Exercise: find the biaxial strain in the (100) plane for which the band gap of AlAgS2 (I-42d) equals 1.855 eV to within 0.005 eV. We use PBEsol, as implemented in VASP 6.6.1. The calculations are limited to the settings -2, -1, 0, +1 and +2 %.

Step 1: run at 0 %. The value is 1.832 eV. That is too low. A single point does not show the trend. A run at -1 % gives 1.856 eV. The tolerance is met. The search took two runs. A finer estimate by interpolation puts exactly 1.855 eV at about -0.96 %.